# MgSe (rock salt): reaching a target volume per atom by varying the biaxial strain in the (001) plane

The question here is at which biaxial strain in the (001) plane the volume per atom of MgSe (rock salt) reaches 20.6 Å³, within 0.1 Å³. Calculations with PBEsol in VASP answer it. Keep in mind that we can only run the calculations at -1.2, 0, +1.2 and +2.4 %, so the answer has to be one of those settings.

A first run at 0 % gives 20.2 Å³.

The current result is too low, and stretching a crystal usually gives it more volume. Putting those two together, the next setting to try was +1.2 %. It gave 20.6 Å³. That is close enough to 20.6 Å³, so no further runs were needed.